**Selection of a crystal with a chosen minimum optical phonon frequency from crystals that contain indium**

This search runs through 12 crystals that contain indium to find a minimum optical phonon frequency of 113.5 cm⁻¹, allowing 3.0 cm⁻¹. Calculations with AM05 in SIESTA are done for one crystal at a time.

The bulk modulus of each candidate is known from earlier calculations and is listed below.

```json
[
  {"candidate": "InSb (wurtzite)", "bulk modulus (GPa)": 41},
  {"candidate": "InCu2Sb (P-6m2)", "bulk modulus (GPa)": 87},
  {"candidate": "AlGaInAs3 (P3m1)", "bulk modulus (GPa)": 63},
  {"candidate": "Ca3In2 (P4/mbm)", "bulk modulus (GPa)": 32},
  {"candidate": "InB3P4 (P-43m)", "bulk modulus (GPa)": 122},
  {"candidate": "InCd2AgSe4 (I-42m)", "bulk modulus (GPa)": 54},
  {"candidate": "Ga2InSb3 (Imm2)", "bulk modulus (GPa)": 47},
  {"candidate": "Y3InN (Pm-3m)", "bulk modulus (GPa)": 91},
  {"candidate": "AlIn2Cu3O6 (C2/m)", "bulk modulus (GPa)": 139},
  {"candidate": "NaIn2 (P6/mmm)", "bulk modulus (GPa)": 28},
  {"candidate": "AlGaInSb3 (P3m1)", "bulk modulus (GPa)": 47},
  {"candidate": "GaIn4As4P (I-4m2)", "bulk modulus (GPa)": 58}
]
```

Previous results for crystals that contain indium relate the two properties. Those with a higher bulk modulus mostly have a higher minimum optical phonon frequency, and this directs the choice. For the first candidate, AlGaInAs3, the calculated minimum optical phonon frequency is 44.9 cm⁻¹. A value below the target calls for a higher bulk modulus. The choice is InB3P4, whose bulk modulus is 122 GPa, and its result is 129.1 cm⁻¹. To bring the value down, a candidate with a lower bulk modulus is taken: Y3InN, at 91 GPa. The result is 113.4 cm⁻¹. The target was 113.5 cm⁻¹. This crystal meets it within the tolerance, so the search stops here.